We wish to identify which of 10 crystals that contain hafnium comes within 0.030 km/s of a transverse speed of sound of 3.766 km/s. Each candidate is calculated separately in MACE with MACE-MPA-0.

For each candidate, the volume per atom is known from earlier calculations and is shown below.

```
candidate              volume per atom (Å³)
HfTa3C4 (C2/m)                         11.4
Zr2HfN3 (C2/m)                         12.0
HfSi2Ge2Sn3O16 (Pmm2)                  10.7
HfTaNbSi6 (P2)                         15.1
ZrHfN2 (Fdd2)                          11.9
HfNbN2 (Pmmn)                          11.2
HfS (WC type)                          17.2
SrCaHf2O6 (P4/mmm)                     14.0
Lu2Hf2O7 (Fd-3m)                       12.7
ZrHfCN (P-6m2)                         12.5
```

Within crystals that contain hafnium, earlier results show that the transverse speed of sound is mostly lower when the volume per atom is larger. This observation guides the choice that follows. A first calculation is made for ZrHfCN. The result is 3.699 km/s. The result lies below the target. We therefore turn to Zr2HfN3, which has a smaller volume per atom of 12.0 Å³, and obtain 3.758 km/s. This is the crystal we were looking for, and the search ends here after two runs.